At which pressure does the lattice parameter a of CoNi2WO6 (R3) reach 5.0157 Å, within 0.0040 Å? This is answered by calculations with PBE in GPAW. Only the settings 0, 2, 4, 6 and 8 GPa can be computed.

The first run, at 0 GPa, gives 5.0573 Å. The current value is too high, and pressure usually shortens the lattice parameters. Accordingly, 2 GPa is chosen next. It gives 5.0365 Å. A straight line through the last two points puts the target near 4.0 GPa. We run at 4 GPa, the nearest available setting, and obtain 5.0175 Å. This is within the tolerance, so the search ends.